### Working out the biaxial strain in the (10-10) plane needed for a given strain normal to the plane in SiSn3O8 (R-3)

We wanted to find the biaxial strain in the (10-10) plane at which SiSn3O8 (R-3) had a strain normal to the plane of -1.063 %, give or take 0.200 %. For that we ran PET-OMat-S in UPET. Only the settings -3, -1.5, +1.5 and +3 % are admissible for the calculations.

We opened with a run at -1.5 %. It returned 1.062 %. Since a crystal that is stretched in a plane usually gets thinner across it, and our value was too high, we went to +3 % next. It came out at -2.091 %. A straight line through the last two runs reached the target at about +1.5 %. The nearest setting available was +1.5 %, and it gave -1.041 %. That landed within the tolerance, which ended the search.